Target: a maximum atomic spin moment of 6.5 μB, within 0.2 μB, among 8 crystals of three elements. Calculations run one candidate at a time, with PBE+U in VASP.

From earlier calculations, volume per atom for each candidate is as follows.

```
candidate          volume per atom (Å³)
Na4Fe3O6 (C2/m)                   14.67
Gd2Cd6Si3 (P-62m)                 22.24
GdIr4As6 (C2/c)                   19.22
AlNi2F9 (P-3m1)                   13.13
Ti2VO5 (Cmcm)                     11.96
Na2V6O15 (Cm)                     13.18
CoRh3O6 (Amm2)                    11.15
Co2SiO5 (Cmc2_1)                  11.45
```

Earlier results for crystals of three elements show that those with a larger volume per atom mostly have a larger maximum atomic spin moment. This guides the choice.

A first calculation for Ti2VO5 gives 2.3 μB.

That is below the target, so the next candidate should have a larger volume per atom: GdIr4As6, whose volume per atom is 19.22 Å³. It gives 6.9 μB.

Since the value is too high, Na4Fe3O6 is tried next for its smaller volume per atom of 14.67 Å³. It gives 3.7 μB.

GdIr4As6 gave the closest result, 6.9 μB. By the rule guiding the search and the results so far, the wanted crystal needs its volume per atom between 14.67 Å³ and 19.22 Å³. No untried candidate is in that window, so the search stops after three runs.